For KSrCO3F (P-6m2), we searched for the biaxial strain in the (0001) plane yielding a density of 3.168 g/cm³ within 0.008 g/cm³, with each run calculated at the WC level in ABINIT. Runs can be carried out only at -3, -2, -1 and 0 %, with no intermediate settings.

We began at 0 %, which yields 3.069 g/cm³.
With the current value too low, the choice of the next setting follows from the fact that stretching a crystal usually lowers its density. Accordingly, −1 % is calculated next and yields 3.120 g/cm³.
From a straight line through the last two points, the target should lie at roughly −1.9 %. The run at −2 %, the nearest setting available, yields 3.172 g/cm³.
The target is met at −2 %, where we obtain 3.172 g/cm³, after a total of three runs.

The table below lists all of the runs described above, in the order in which they were carried out.

| strain (%) | density (g/cm³) |
|---|---|
| 0 | 3.069 |
| −1 | 3.120 |
| −2 | 3.172 |